Target for this search: a density of 5.482 g/cm³, within 0.200 g/cm³, among 15 crystals that contain palladium. The candidates are calculated one by one with r2SCAN in the unnamed plane-wave code.

The mean atomic mass is already known for every candidate and is listed below.

\begin{tabular}{lrr}
\hline
candidate & structure & mean atomic mass (u) \\
\hline
Pd5Pt3 & R-3m & 139.7 \\
Ti2NiPdSi4 & Pm & 46.6 \\
Zr3Al3Cu2Pd & P-62m & 65.3 \\
NaPd4Sb2 & R-3m & 98.9 \\
MnPd3 & Cu3Au type & 93.5 \\
In3Au2Pd & R3m & 140.8 \\
Pd3PtSi4 & Pm & 78.3 \\
Pd3Mo & I4/mmm & 103.8 \\
Mg6PdSb & Amm2 & 46.8 \\
ZrPdTe4 & P-3m1 & 118.0 \\
CoPdRu2Si2 & P-6m2 & 70.6 \\
PdTe & NiAs type & 117.0 \\
PdPt3TeS3 & Pm & 114.4 \\
YPdSn & half-Heusler & 104.7 \\
BaPd4O8 & R-3m & 53.2 \\
\hline
\end{tabular}

In earlier work on crystals that contain palladium, crystals with a higher mean atomic mass have mostly shown a higher density. The next candidate is chosen with this in mind.

First, YPdSn was calculated, giving 7.210 g/cm³. Too high. Following the rule of thumb, MnPd3 was chosen next for its lower mean atomic mass of 93.5 u, and it gave 10.458 g/cm³. The result for MnPd3 moved away from the target, contrary to the rule of thumb. The mean atomic mass is evidently not the sole factor. The search continues. As the value is too high, the search moved to a lower mean atomic mass, choosing Ti2NiPdSi4 (46.6 u). The calculation gave 5.512 g/cm³. This identifies the crystal in question, and no further candidates were examined.